This search varies the strain along [0001] under uniaxial stress for LaAl2Ge2 (P-3m1). The target is a basal-plane phonon-limited resistivity at 300 K of 16.29 μΩ cm, give or take 0.07 μΩ cm. The calculations use PBEsol in the unnamed code. Runs are possible only at -2, -1, 0, +1 and +2 %.

At −2 %, the first run yields 15.40 μΩ cm. The first run sat at the edge of the available settings. Its value came out too low. All remaining candidates lie on one side, and 0 % is next. It yields 15.80 μΩ cm.

A straight line through the last two runs reaches the target at about +2.4 %. The nearest available setting is +2 %. It gives 16.72 μΩ cm. By a linear estimate, the target lies at about +1.1 %. The next run is at +1 %, the nearest available setting. It yields 16.28 μΩ cm. This is close enough to the target of 16.29 μΩ cm. The search is complete.